We want to know at which pressure the lattice parameter c of ZnCdO2 (I4_1/amd) reaches 8.771 Å, within 0.005 Å. We answer this with r2SCAN calculations in VASP 6.6.1. Runs are available at 0, 2.5, 5 and 10 GPa and at no other settings.

The search opens with a run at 0 GPa, which gives 8.828 Å.

The value obtained so far is too high. Since pressure usually shortens the lattice parameters, the next run uses 2.5 GPa, which gives 8.801 Å.

Fitting a straight line through the last two runs, we expect the target near 5.3 GPa. The closest setting available is 5 GPa, and there the result is 8.774 Å.

That is within the tolerance, and the search stops here, after three runs in total.